Determination of the biaxial strain in the (010) plane that gives BaAg2GeSe3S (Cm) a prescribed volume per atom

For BaAg2GeSe3S (Cm), the biaxial strain in the (010) plane is sought at which the volume per atom equals 25.9 Å³, within 0.1 Å³. Calculations with r2SCAN, carried out in VASP 6.6.1, provide the answer. Calculations can be performed only at the following settings: -1.5, -0.75, 0, +0.75 and +1.5 %.

The initial run is made at 0 %. It gives 26.1 Å³.

The value obtained so far is too high. Since stretching a crystal usually gives it more volume, the next run is made at −1.5 %, which gives 25.6 Å³.

According to a straight line through the last two points, the target lies at about −0.60 %. Of the available settings, −0.75 % is nearest. It yields 25.9 Å³.

The deviation from the target is within the tolerance, and the search ends here.